We have 12 crystals that contain aluminium. We want one with a bulk modulus of 191.44 GPa, give or take 5.00 GPa. Each candidate is calculated in turn, using MACE-MPA-0 in MACE.

Before we start, here is the formation energy of each candidate, taken from earlier calculations.

| candidate | formation energy (eV/atom) |
|---|---|
| AlNiCuAg (P4mm) | -0.1890 |
| YbLaAl2O6 (P-3m1) | -3.0060 |
| YbLuAl2O6 (P-3m1) | -3.1770 |
| HfMn4Al8 (I4/mmm) | -0.3508 |
| Al5CuO8 (Pmna) | -2.7435 |
| HfVAlC (P-6m2) | -0.5618 |
| CdAl2O4 (Pnma) | -2.4939 |
| TiAl3Co3Mo (R-3m) | -0.2182 |
| AlIn2BSb4 (P-4m2) | 0.1208 |
| LuScAl2O6 (R3) | -3.3952 |
| Ti2AlB (P6_3/mmc) | -0.3927 |
| Al4InSbAs4 (Imm2) | -0.3497 |

Among crystals that contain aluminium, a higher formation energy mostly goes with a lower bulk modulus. This guides our choice. We begin with HfVAlC. Its calculated bulk modulus is 159.17 GPa. To bring the value up, the next candidate has a lower formation energy: CdAl2O4 (-2.4939 eV/atom). The result is 156.09 GPa. The value for CdAl2O4 went the wrong way. A rule of thumb is only a tendency. Clearly the formation energy is not the whole story. We keep searching. Since the value is too low, a crystal with a lower formation energy is chosen next. This is LuScAl2O6, with -3.3952 eV/atom, and it gives 188.39 GPa. So this is the crystal that matches the target of 191.44 GPa. The search ends.